Selecting one of the crystals of space group P3m1 by effective electron mass

The aim was to find, among 11 crystals of space group P3m1, one whose effective electron mass is 1.257 mₑ to within 0.030 mₑ. I used PBE in CP2K and calculated one candidate at a time. For each candidate, the band gap is already known from earlier calculations. I collect these values in the following table.

```
candidate,band gap (eV)
LiYSO,2.191
GaAl3As4,0.955
CaHfS3,1.195
Zn3Cd2HgS6,0.747
ZnPb2S3,0.836
SrHfS3,1.344
LiYSeO,1.450
BaHfS3,1.495
Na2CuBr2Cl,1.085
Cs2KScV2O8,3.031
CdPbS2,1.187
```

Among crystals of space group P3m1, earlier results show that those with a larger band gap mostly have a larger effective electron mass. I used this to guide the choice. My first calculation was for Na2CuBr2Cl. The result is 0.311 mₑ. That is too low, so I turned next to a crystal with a larger band gap: Cs2KScV2O8, whose band gap is 3.031 eV. It gives 1.261 mₑ. So this is the crystal that the search was meant to find, reached after two runs.